Problem: which of the 11 crystals that contain germanium has a mean nearest-neighbour distance of 2.2505 Å, to within 0.0300 Å? The mean nearest-neighbour distance is calculated with PBEsol in VASP, one candidate at a time.

Each candidate's mean atomic mass is already available and is listed here.

```
candidate,mean atomic mass (u)
LiYZn4Ge4 (P4mm),64.8
Si4Ge9Sn3 (P3m1),70.1
Zr2WGe6 (C222),89.1
BaSrGe2S6 (P-6m2),56.3
Si4Ge2PbC3 (I-4m2),50.1
TaWSi3Ge (P4mm),86.9
Mg3Si2GeN6 (P31m),23.8
BeAg2GeS4 (I-42m),53.2
Si2GeN4 (Imma),26.4
Pd4SiGe (Pmc2_1),87.7
Ti2V2SiGe3 (Fmm2),55.4
```

We are guided by earlier results for crystals that contain germanium: where the mean atomic mass is higher, the mean nearest-neighbour distance is mostly larger as well.

The calculation for LiYZn4Ge4, taken first, gives 2.5696 Å. The result is too high, so a crystal with a lower mean atomic mass comes next: Si4Ge2PbC3, with a mean atomic mass of 50.1 u. It gives 2.0778 Å. Linearly, the target corresponds to a mean atomic mass of about 55.3 u. Among the remaining crystals, Ti2V2SiGe3, with 55.4 u, is nearest. It gives 2.6130 Å. A linear estimate from the last two results gives a mean atomic mass of roughly 51.8 u. The closest remaining candidate is BeAg2GeS4, at 53.2 u, which gives 2.2354 Å. That is close enough to the target, so this crystal is the answer.